The question is at which strain along [0001] under uniaxial stress the density of B2SbAs (R3m) reaches 5.767 g/cm³, within 0.010 g/cm³. I answer it with LDA calculations in CP2K 2026.2. My runs are limited to -3, -1.5, 0, +1.5 and +3 %.

My first setting was 0 %, which gives 5.899 g/cm³. Status: the value is too high. From physics, stretching a crystal usually lowers its density. I therefore ran +1.5 % next, which returned 5.831 g/cm³. A straight line through the last two runs reaches the target at about +2.9 %. The nearest available setting is +3 %, which gives 5.762 g/cm³. That is within tolerance, so I stopped there.